Using Quantum ESPRESSO 7.5 with AM05, I searched for the pressure at which the lattice parameter c of Cd2HgSeS2 (P3m1) comes to 20.4012 Å, within 0.0100 Å. The settings we could run are 0, 0.5, 1, 1.5 and 2 GPa. Nothing in between was computed.

At 0 GPa the result is 20.5641 Å.

Pressure usually shortens the lattice parameters. Given that the value is too high, 0.5 GPa is the sensible next setting, and it gives 20.5038 Å.

The last two runs, joined by a straight line, hit the target at roughly 1.35 GPa. 1.5 GPa is the nearest setting I can use, and it gives 20.3947 Å.

Close enough to the target of 20.4012 Å. Done after three runs.